Calculations with PBE in VASP are made for one candidate after another, to find which of 10 crystals of space group R3m that contain selenium has a formation energy of −0.82 eV/atom within 0.03 eV/atom.

The table below gives the known mean atomic mass of every candidate.

| candidate | mean atomic mass (u) |
|---|---|
| Mg5TeSe2S2 | 47.12 |
| Zn4CdHg3Se8 | 100.47 |
| Mg5Se2S3 | 37.56 |
| Mg2Zn5CdSe8 | 69.98 |
| Cd7SeS6 | 75.59 |
| Zn5Sn2SeS6 | 59.69 |
| Zr4SeS7 | 55.69 |
| Cd8TeSe4S3 | 89.93 |
| Li4Ga3InSe8 | 61.47 |
| DyTlTeSe | 143.36 |

Previous calculations on crystals of space group R3m that contain selenium show a tendency for the formation energy to be higher when the mean atomic mass is higher, and this informs the selection.

Starting with Zr4SeS7, the result is −1.52 eV/atom. This is too low, so a crystal with a higher mean atomic mass is taken next: Zn4CdHg3Se8, whose mean atomic mass is 100.47 u. It gives −0.48 eV/atom. From a straight line through the last two points, a mean atomic mass of about 85.83 u is expected to meet the target. Cd8TeSe4S3 comes closest at 89.93 u and gives −0.59 eV/atom. The last two results, joined by a straight line, point to a mean atomic mass near 67.89 u. The closest remaining candidate, Mg2Zn5CdSe8 (69.98 u), gives −0.82 eV/atom. With the target at −0.82 eV/atom, this result is close enough, and the search concludes with this crystal.